Goal: an effective hole mass of 2.42 mₑ, within 0.06 mₑ, among 12 crystals that contain lanthanum. The effective hole mass comes from mBJ calculations in VASP 6.6.1, one candidate at a time. Structural relaxation was done beforehand with r2SCAN. Earlier calculations already give the minimum direct gap for every candidate. These values are collected in the following table.

| candidate | minimum direct gap (eV) |
|---|---|
| Na2La2Si3O10 (I4/mmm) | 4.2 |
| Li2La2Si3O10 (I4/mmm) | 4.1 |
| La4LuSc3O12 (P-1) | 4.2 |
| LaZrNO2 (Pmma) | 1.8 |
| LaYAl2O6 (P-3m1) | 5.1 |
| LaSc3O6 (Imm2) | 4.4 |
| NaLaHf2O6 (I-42m) | 4.2 |
| LaTlSe2 (R-3m) | 2.1 |
| LaScZnO4 (I4mm) | 1.8 |
| LaMgAlO4 (I4mm) | 4.2 |
| LiLaTi2O6 (I-42m) | 3.0 |
| La2AlBiO6 (P-6m2) | 3.5 |

For crystals that contain lanthanum, those whose minimum direct gap is larger have mostly had an effective hole mass that is larger as well, according to earlier results. That guides which candidate comes next.

1. I start with LaTlSe2, which gives 0.43 mₑ.
2. The value falls short, so I move to LaYAl2O6, where the minimum direct gap is larger (5.1 eV). It gives 2.39 mₑ.

With this, the crystal that meets the target of 2.42 mₑ is found, and the search ends.